## Search among crystals that contain vanadium for a given maximum instantaneous d-shell moment

This search looks for a maximum instantaneous d-shell moment of 1.85 μB, within 0.01 μB, among 11 crystals that contain vanadium. Each candidate is calculated in turn, using PBEsol+DMFT in w2dynamics. The structures used here come from an earlier relaxation with PBEsol. The DMFT results are for the paramagnetic state at 600 K.

The following table gives the known maximum lasting d-shell moment of the candidates. All values are from earlier calculations.

| candidate | structure | max. lasting moment of a d shell (μB) |
|---|---|---|
| VAl3 | I4/mmm | 0.165 |
| VW3CN3 | P3m1 | 0.123 |
| V2ZnO6 | C2 | 0.060 |
| NbV3 | P4/mmm | 0.423 |
| NbV3C4 | Pm-3m | 0.159 |
| TaVSe5 | P-1 | 0.879 |
| TaV2 | cubic Laves | 0.208 |
| VB | Cmcm | 0.050 |
| VPt2 | Immm | 0.288 |
| V2SiGe | Pmc2_1 | 0.609 |
| ZrTaV4 | I-4m2 | 0.281 |

Among crystals that contain vanadium, a larger maximum lasting d-shell moment mostly goes with a larger maximum instantaneous d-shell moment. Earlier results show this, and the search uses it. First we calculate NbV3. The maximum instantaneous d-shell moment is 1.96 μB. Too high. We pick a candidate with a smaller maximum lasting d-shell moment, ZrTaV4 (0.281 μB). The result is 1.89 μB. A linear estimate from the last two results gives a maximum lasting d-shell moment of about 0.200 μB. The closest remaining candidate is TaV2, at 0.208 μB. The result is 1.86 μB. TaV2 meets the target of 1.85 μB, with 1.86 μB. The search took three runs.